The goal is the share of B replaced by Ga that brings the volume per atom of InBSb2 (P3m1) to 28.4 Å³, within 0.3 Å³. We calculate with r2SCAN in VASP 6.6.1. Runs exist only at the following settings: 0, 25, 50, 75 and 100 %.

At 100 %, the first calculation yields 32.0 Å³.

A value that is too high at the outermost setting leaves only one direction open. The search therefore tries 50 % next and obtains 29.0 Å³.

The value moves toward the target without reaching it. We continue to 0 % and obtain 26.0 Å³.

Runs at 0 % and 50 % lie on either side of the target. The next run, at 25 % between them, returns 27.6 Å³.

The search ends without a match. The target of 28.4 Å³ lies between the results for the neighbouring settings 25 % and 50 %, yet both miss the tolerance. Of the two, 50 % comes closest with 29.0 Å³. Linear interpolation puts the target at roughly 39 %.